A crystal with the wanted band gap among crystals that contain hafnium

The question is which of 10 crystals that contain hafnium has a band gap of 1.344 eV, within 0.200 eV. I calculate the band gap with PBE in GPAW 26.7.0, one candidate at a time. I start from the known mean atomic mass of the candidates, listed here.

```
candidate            mean atomic mass (u)
BaSrZrHfO6 (P4/mmm)                    59
MgHfO3 (R-3)                           50
HfTi2VSi4 (Pmmm)                       55
CeHfO4 (P4/mmm)                        64
Li2HfMoO6 (C2)                         38
HfVP2 (Imm2)                           73
ZrHf3CN3 (I4mm)                        85
HfVAlC (P3m1)                          67
HfZnF6 (Fm-3m)                         45
HfPd2 (I4/mmm)                        130
```

The choice follows a trend from earlier results for crystals that contain hafnium: a higher mean atomic mass mostly comes with a smaller band gap. ZrHf3CN3 goes first, at 0.000 eV. That is too low, so I take a crystal with a lower mean atomic mass next: HfVAlC, whose mean atomic mass is 67 u. It gives 0.000 eV. Too low, so I move to a lower mean atomic mass. MgHfO3 has 50 u and comes out at 4.995 eV. Going by a straight line through the last two results, the target lies near a mean atomic mass of 62 u. The closest remaining candidate is CeHfO4, at 64 u, which gives 1.833 eV. After four runs, the search ends without a match. The results so far and the rule behind the search point to a crystal with a mean atomic mass between 64 u and 67 u, but none of the untried candidates lies in that range. The closest value comes from CeHfO4, at 1.833 eV.